The question is which of 11 crystals of three elements reaches a density of 3.0 g/cm³ within 0.3 g/cm³. Each candidate gets its own PBEsol calculation in the unnamed plane-wave code. Each candidate is listed with its mean atomic mass, known beforehand.

```
candidate,mean atomic mass (u)
B3Sb2As (P3m1),58.48
YRu2Ge2 (I4/mmm),87.26
HgPb5S6 (P-6m2),119.08
Ta2NbC3 (C2/m),81.81
FeCo2Pd4 (R-3m),85.63
Zr8C3N5 (C2/m),52.24
LaY3O6 (P3m1),50.16
Zr3Hf2N5 (I4/mmm),70.07
Mg2SiO4 (P-3m1),20.10
Al2AsP (P3m1),39.96
Ta3WO8 (C2/m),71.22
```

In earlier results for crystals of three elements, the mean atomic mass and the density mostly rise together, with a higher mean atomic mass usually meaning a higher density. This guides my choice.

My first calculation is for HgPb5S6. The result is 6.5 g/cm³. To bring the value down I go to a lower mean atomic mass: FeCo2Pd4 at 85.63 u gives 10.8 g/cm³. The rule of thumb fails for FeCo2Pd4: the result moved away from the target. Clearly the mean atomic mass is not all that matters. I keep searching. To bring the value down I go to a lower mean atomic mass: Mg2SiO4 at 20.10 u gives 3.2 g/cm³. That matches the target of 3.0 g/cm³, so the search ends here after three runs.